The task is to find, among 13 crystals of space group R3m, one whose volume per atom is 25.04 Å³ to within 0.50 Å³. Each candidate is calculated in turn with r2SCAN in VASP 6.6.1. We already know the mean atomic mass of all candidates:

```json
[
  {"candidate": "Al2In3AsN4", "mean atomic mass (u)": 53},
  {"candidate": "GeSnSeS", "mean atomic mass (u)": 76},
  {"candidate": "HfSnO3", "mean atomic mass (u)": 69},
  {"candidate": "LuYZn17", "mean atomic mass (u)": 72},
  {"candidate": "Zr4HfCN4", "mean atomic mass (u)": 61},
  {"candidate": "Ti5V2C2N5", "mean atomic mass (u)": 31},
  {"candidate": "CuGeAsS", "mean atomic mass (u)": 61},
  {"candidate": "Cs3RbAu7Sn2", "mean atomic mass (u)": 162},
  {"candidate": "GaInAsP", "mean atomic mass (u)": 73},
  {"candidate": "Si8Ge5C", "mean atomic mass (u)": 43},
  {"candidate": "AgCNO", "mean atomic mass (u)": 37},
  {"candidate": "In3B2As3P2", "mean atomic mass (u)": 65},
  {"candidate": "B4As2PN", "mean atomic mass (u)": 30}
]
```

We can be guided by a trend seen before in crystals of space group R3m: those with a higher mean atomic mass mostly have a larger volume per atom. For the first candidate, In3B2As3P2, we obtain a volume per atom of 21.33 Å³. Since the value is too low, we look for a higher mean atomic mass. GaInAsP, at 73 u, gives 24.24 Å³. From a straight line through the last two results we estimate a mean atomic mass of 75 u. The nearest candidate left is GeSnSeS, with 76 u, giving 24.70 Å³. Since this crystal meets the target, the search is finished after three runs.